The aim was to find the biaxial strain in its plane at which the minimum direct gap of HfSn2SeS5 (single layer) reached 2.544 eV, within 0.010 eV. This was answered with PBE0@PBE calculations in GPAW. The crystal structures had been relaxed with PBEsol beforehand. Runs were possible only at the following settings: -2.4, -1.2, 0, +1.2 and +2.4 %.

The first run, at 0 %, gave 2.620 eV.

The value was too high. With only one run, the direction was unknown, so a second run followed at +1.2 %, giving 2.547 eV.

The value lay within the tolerance, which ended the search.